# Identification of a crystal with a given electron affinity among films with (010) faces

One of 17 films with (010) faces is to be identified whose electron affinity comes to 4.71 eV, within 0.10 eV. The candidates are calculated in turn with PBEsol in VASP 6.6.1. Earlier calculations provide the band gap for all candidates. These values are collected below.

```
candidate         crystal structure                     film  band gap (eV)
Mg2Zn3Te5(010)                  R3m                    6.6 Å           1.94
BaSrZn2S2O2(010)               Amm2                    3.9 Å           2.70
SiC(010)                         Cm                    5.9 Å           0.23
ScGaN2(010)                  Pmc2_1                   11.8 Å           1.70
Al5As3P2(010)                    Cm                    7.9 Å           1.14
Ag4TeSe(010)                     Pc                    4.3 Å           1.39
In2SiSnO7(010)                   Cm                   13.3 Å           1.98
Si2GeC(010)                      Cm                    6.8 Å           0.31
Ga5SbAs2P2(010)                  Cm                    4.0 Å           1.52
In4SbAsP2(010)                   Cm                    4.3 Å           1.55
Li2ScBiS4(010)                 C2/m                    9.4 Å           1.21
Y2Hf2O7(010)                   C2/m                    9.4 Å           3.58
GaCuTeSe(010)                    Cc                    8.2 Å           1.01
Si4GeC3(010)                     Cm                    6.4 Å           0.62
Al2GaInN4(010)                    –  12 Å, Ga at the surface           1.33
GaIn3As2P2(010)                  Cm                    4.2 Å           1.62
MgZn2Te2Se(010)                Imm2                    4.3 Å           1.76
```

Within films with (010) faces, those with a larger band gap have in earlier results mostly shown a smaller electron affinity. The next candidate is chosen with this in mind. The first candidate is GaCuTeSe(010), whose electron affinity comes out as 4.03 eV. This is too low, so a crystal with a smaller band gap is taken next: Si2GeC(010), with a band gap of 0.31 eV. It gives 4.72 eV. The crystal sought has thereby been found, after two runs in total.